Choosing the pressure that gives Rb6BiAs (P4/mmm) a target volume per atom

We want the pressure that brings the volume per atom of Rb6BiAs (P4/mmm) to 36.8 Å³, with a tolerance of 0.6 Å³. To find it, we run calculations with PBE+D3 in CP2K 2026.2 at several settings. Only the settings 0, 1.5, 3, 4.5 and 6 GPa are open to us, so we work with these.

Run one is at 0 GPa and yields 42.7 Å³. So far the result is too high. Here it helps that pressure lowers the volume per atom. Following that, we move to 1.5 GPa, which gives 38.1 Å³.

That step helped but fell short. Going on to 4.5 GPa gives 33.3 Å³. Using a linear estimate through the last two points gives about 2.3 GPa. The nearest setting is 3 GPa, and there the value is 35.3 Å³. Settings 1.5 GPa and 3 GPa sit next to each other and bracket the target of 36.8 Å³, but both results fall outside the tolerance. So there is no setting to report, only the closest one, 1.5 GPa, which gives 38.1 Å³. Interpolating linearly between the two gives an estimate of about 2.2 GPa.